We look for the strain along [001] under uniaxial stress at which the minimum optical phonon frequency of LaRh3B (Pm-3m) reaches 98.46 cm⁻¹, within 0.70 cm⁻¹, using MACE-MPA-0 in MACE. The available settings are 0, +0.75, +1.5 and +2.25 %, and runs are limited to these.

Starting at 0 %, the calculation yields 102.69 cm⁻¹. Because the first run already sat at one end of the range and came out too high, the search can only move to one side. With +1.5 %, the result is 93.97 cm⁻¹.

Drawing a straight line through the last two points puts the target near +0.73 %. We run the closest available setting, +0.75 %, and get 98.65 cm⁻¹. Since this falls within the tolerance, no further run is needed.